**Screening crystals of space group P4/mmm by density of states near the Fermi level**

The goal here is to find, among 12 crystals of space group P4/mmm, a crystal with a density of states near the Fermi level of 0.551 states/eV per atom, within 0.010 states/eV per atom. Each candidate is calculated separately with r2SCAN in GPAW.

The table below lists the mean atomic mass of each candidate, which is already known.

```
candidate   mean atomic mass (u)
Al2Pt                       83.0
SrMg2Pb                     85.9
TlCu4Se3                    86.9
TiTaCN                      63.7
Ti2TaAlW4                  129.9
CrTeO6                      34.4
Al5CuW2                     70.8
TaNbC2                      74.5
TiNbCN                      41.7
Al4CuAg                     46.6
Mg4PbBi2P2                  87.1
TiVCN                       31.2
```

Among crystals of space group P4/mmm, earlier results suggest that the density of states near the Fermi level is mostly higher when the mean atomic mass is higher. The search makes use of this trend.

First, we calculate Al4CuAg. The result is 0.268 states/eV per atom.

That is too low. Moving to a higher mean atomic mass, we take TaNbC2, whose mean atomic mass is 74.5 u. Its result is 0.323 states/eV per atom.

The value lies below the target. We therefore choose a crystal with a higher mean atomic mass, namely TlCu4Se3 (86.9 u), which gives 0.368 states/eV per atom.

The value falls short of the target, so we go to a higher mean atomic mass. For Mg4PbBi2P2 (mean atomic mass 87.1 u), the result is 0.557 states/eV per atom.

This crystal is the one we were looking for, so the search ends after four runs.